Finding the biaxial strain in the (001) plane at which Ba3ZrTi2O9 (P4/mmm) reaches a target volume per atom

Which biaxial strain in the (001) plane gives Ba3ZrTi2O9 (P4/mmm) a volume per atom of 13.373 Å³, within 0.020 Å³? Runs with rigid-ion Morse in LAMMPS are carried out until this is settled. Runs are available at -1, -0.5, 0, +0.5 and +1 % and at no other settings.

At +1 %, the calculation yields 13.701 Å³. It is known that stretching a crystal usually gives it more volume. With the present value too high, the search therefore continues with 0 %, and the result is 13.536 Å³.

A linear estimate from the last two runs places the target near -0.99 %. We therefore run at -1 %, the closest setting available, and obtain 13.379 Å³. Since this is within the tolerance, the search is complete.